**Searching among crystals that contain ruthenium for a chosen longitudinal speed of sound**

Which of 13 crystals that contain ruthenium has a longitudinal speed of sound of 6.9 km/s, within 0.1 km/s? Calculations with r2SCAN+rVV10 in VASP 6.6.1 are run for one candidate at a time. The table below lists the candidates together with their mean atomic mass, which is already known.

\begin{tabular}{lr}
\hline
candidate & mean atomic mass (u) \\
\hline
RuAs2 (Pnnm) & 83.64 \\
TaRu3 (Cu3Au type) & 121.04 \\
Al2Ru (I4/mmm) & 51.68 \\
HfRu (CsCl type) & 139.78 \\
Al2Ru (antifluorite) & 51.68 \\
RuSb2 (Pnnm) & 114.86 \\
AlRu2Mo (Heusler) & 81.27 \\
Ru3W (Cu3Au type) & 121.76 \\
TaAlRu2 (Heusler) & 102.52 \\
NbRu3 (Cu3Au type) & 99.03 \\
AlRu (CsCl type) & 64.03 \\
Ru3Mo (Cu3Au type) & 99.79 \\
TiAlRu2 (Heusler) & 69.25 \\
\hline
\end{tabular}

For crystals that contain ruthenium, the longitudinal speed of sound has mostly decreased as the mean atomic mass increased in earlier results. The choice of the next candidate follows this pattern.

First, Ru3W is examined. Its longitudinal speed of sound is 6.4 km/s.

The value falls short of the target, so the search moves to a lower mean atomic mass. The next candidate, Ru3Mo, has 99.79 u. It yields 6.9 km/s.

This crystal meets the target of 6.9 km/s within the tolerance. Two runs were needed in total.